The question is at which pressure the lattice parameter c of CdSnSbI (Pmmn) reaches 13.25 Å, within 0.03 Å. Calculations with PBE+D3(BJ) in the unnamed code answer it. Calculations are available only at 0, 0.5, 1, 1.5 and 2 GPa, so the answer must be chosen from these settings.

A first calculation at 1 GPa yields 13.07 Å.

Because pressure usually shortens the lattice parameters, a value that is too low calls for a move to 0.5 GPa. That setting gives 13.19 Å.

As the previous step helped but did not suffice, the setting is moved on to 0 GPa. The result is 13.34 Å.

Between the neighbouring settings 0 GPa and 0.5 GPa the result crosses 13.25 Å, but no available setting lands within the tolerance. The closest is 0.5 GPa, at 13.19 Å. A linear estimate puts the crossing at about 0.30 GPa.